## Pressure needed for a given density in Ni2Ir2SiGe3 (Pm)

Calculations with PBE, run in SIESTA, were used to find the pressure that brings the density of Ni2Ir2SiGe3 (Pm) to 11.344 g/cm³, allowing a deviation of 0.050 g/cm³. For this question the available runs cover 0, 4, 8, 12 and 16 GPa only.

The search begins at 0 GPa, where the result is 10.620 g/cm³.

The value so far is too low, and since pressure raises the density, the next setting to try is 8 GPa, which gives 11.108 g/cm³.

By a linear estimate from the last two runs, the target should lie near 11.9 GPa. Using the closest available setting, 12 GPa, gives 11.339 g/cm³.

This meets the target of 11.344 g/cm³ within the tolerance, and the search is complete.

The runs described above are listed in the table below in the order in which they were made.

| pressure (GPa) | density (g/cm³) |
|---|---|
| 0 | 10.620 |
| 8 | 11.108 |
| 12 | 11.339 |